Let's find, for SiS2 (I-42d), the strain along [100] under uniaxial stress at which the band gap is 3.676 eV, allowing 0.010 eV either way. The calculations are done with HSEsol in VASP. These calculations start from structures relaxed earlier with another method, namely PBEsol. Here the choice is fixed in advance: a run is possible at -4.5, -3, -1.5 and 0 % and at no other setting.

Our first run is at 0 %, and it returns 3.945 eV. Look at where we started: an end of the range, and the value was already too high. Only one direction is left, so we go to -1.5 %, which gives 3.855 eV. Drawing a straight line through these two points, the target falls at roughly -4.5 %. We go to -4.5 %, the closest setting we can use, and get 3.677 eV. That is within the tolerance, so we stop.